The task is to find the biaxial strain in the (11-20) plane at which Mg5HgSe2S4 (P3m1) has a mean nearest-neighbour distance of 2.462 Å, to within 0.001 Å. I use PBEsol in VASP for the runs. Only the following settings can be used for a run: -4.5, -3, -1.5 and 0 %.

I start at -4.5 %, which gives 2.450 Å. So far the result has been too low. Stretching a crystal usually moves its atoms apart, which is why I chose -1.5 % for the next run. The result was 2.462 Å. The value is within the tolerance, which completes the search in two runs.